## Candidates from crystals that contain indium with a prescribed bulk modulus

We sought, among 13 crystals that contain indium, a crystal with a bulk modulus of 119 GPa, within 5 GPa. The bulk modulus was calculated for one candidate at a time with optB88-vdW in CP2K. The following table lists, for each candidate, the volume per atom established in earlier calculations.

| candidate | structure | volume per atom (Å³) |
|---|---|---|
| In2SbAs | R3m | 33.503 |
| InSe | R3m | 30.850 |
| AlIn2Sb2P | I-4m2 | 31.101 |
| InAlN2 | P3m1 | 13.342 |
| InSnPBr | R3m | 28.369 |
| InN | wurtzite | 16.291 |
| InSe | P-6m2 | 30.816 |
| GaInS2 | P-6m2 | 24.728 |
| InN | rock salt | 13.278 |
| GaInSe2 | P-6m2 | 28.290 |
| AlInBiAs | P3m1 | 31.692 |
| YIn3 | Cu3Au type | 25.246 |
| GaInAsN | P3m1 | 20.062 |

Earlier results for crystals that contain indium show that those with a larger volume per atom mostly have a lower bulk modulus, and this trend was used to guide the choice of candidates.

1. The calculation for InN (rock salt), the first candidate, gives 155 GPa.
2. Since the result is too high, a candidate with a larger volume per atom was selected, namely GaInAsN (20.062 Å³), which gives 66 GPa.
3. A linear estimate from the two most recent results places the target near a volume per atom of 16.022 Å³. The nearest remaining candidate is InN (wurtzite), with 16.291 Å³, which yields 121 GPa.

This crystal is therefore the one sought, and the search ends here.